The aim is an effective hole mass of 3.224 mₑ (tolerance 0.020 mₑ) for V2O5 (Pmmn), to be reached by varying the biaxial strain in the (100) plane. Calculations use PBEsol in VASP. Only the settings -0.5, 0, +0.5 and +1 % are admissible for the calculations.

We start at 0 % and obtain 2.925 mₑ.
This is too low, and one run does not show which direction raises it. A second run at +0.5 % gives 3.078 mₑ.
A straight line through the last two runs reaches the target at about +0.98 %. The nearest available setting, +1 %, gives 3.228 mₑ.
The result is close enough to the target of 3.224 mₑ, so no further runs are needed.

The table below summarizes every run in chronological order.

| strain (%) | hole mass (mₑ) |
|---|---|
| 0 | 2.925 |
| 0.5 | 3.078 |
| 1 | 3.228 |